At which pressure does the shortest interatomic distance of Rb2TlRhF6 (Fm-3m) come to 1.944 Å, within 0.003 Å? This question is answered here with r2SCAN calculations in the unnamed plane-wave code. Only the settings -2, -1, 0, 0.3, 0.7, 1.5, 3, 5, 7.5 and 10 GPa were available for the runs.

At 0 GPa, the first calculation gives 1.986 Å. Physics gives a clear hint here: pressure usually brings the atoms closer together. With the value too high, the next setting to try was 3 GPa, and it produced 1.972 Å. From a linear estimate based on the last two runs, the target should be reached at about 9.00 GPa. Running at the nearest available setting, 10 GPa, gives 1.946 Å. Since this result lies within the tolerance, the search was complete after three runs.